Tuning the lattice parameter a of Nb2O5 (C2/c) by share of Nb replaced by Ta

The aim was to find the share of Nb replaced by Ta at which the lattice parameter a of Nb2O5 (C2/c) reached 12.7984 Å, within 0.0020 Å. This was done with PBEsol calculations in the unnamed plane-wave code. Runs were possible at 0, 25, 50, 75 and 100 % and at no intermediate or further settings.

The first value obtained, at 100 %, was 12.8183 Å. Since the first run was at the limit of the range and gave too high a value, every remaining candidate lay on one side of it. The following run used 50 % and returned 12.8100 Å. Since the last step had not gone far enough, the search continued in the same direction to 25 %, which gave 12.7985 Å. The search was therefore finished, having reached 12.7984 Å within the tolerance.